**Selecting from crystals of space group P-1 that contain oxygen by minimum direct gap**

I wanted to find which of 9 crystals of space group P-1 that contain oxygen has a minimum direct gap of 2.5 eV, within 0.1 eV, calculating the minimum direct gap for one candidate at a time with PBEsol in VASP 6.6.1.

Below, each candidate is shown with its mean atomic mass, known in advance.

```
candidate,mean atomic mass (u)
SiGe2SnO8,35.0
LiHC2O2,10.7
K4SnO4,37.7
Na4TeO5,30.0
LiV4BiO12,34.0
K4TeO5,36.4
LuV4AgO12,37.7
Li4TeO5,23.5
KLi4NbO5,21.8
```

Among crystals of space group P-1 that contain oxygen, earlier results indicate that a higher mean atomic mass usually comes with a smaller minimum direct gap. This tells me which candidate to try. I began with LiHC2O2, whose minimum direct gap I calculated as 3.2 eV. The result is above the target. Next came KLi4NbO5, with a higher mean atomic mass of 21.8 u, which gave 4.0 eV. Against the rule of thumb, KLi4NbO5 moved away from the target. Since the mean atomic mass does not decide everything, I carried on. To bring the value down, I picked K4SnO4, with a higher mean atomic mass (37.7 u), and got 2.5 eV. That matches the target of 2.5 eV within the tolerance, so this is the crystal I was after.